For Sc4ZnCdO8 (F-43m), which shear strain between [110] and [001] gives a band gap of 5.492 eV within 0.008 eV? Calculations with GLLB-SC in GPAW answer this. Geometry relaxation was done with a different method, r2SCAN, before these calculations. The calculations cover 0, +1.5, +3 and +4.5 %. No other settings are available.

The first run is at 0 %. It gives 5.595 eV. The first run used a setting at the end of the range. Its result was too high. Only settings on one side remain. The next run uses +1.5 %. It gives 5.546 eV. By a straight line through the last two results, the target lies at about +3.2 %. Closest setting: +3 %. It gives 5.491 eV. That meets the target of 5.492 eV within the tolerance. No further runs are needed.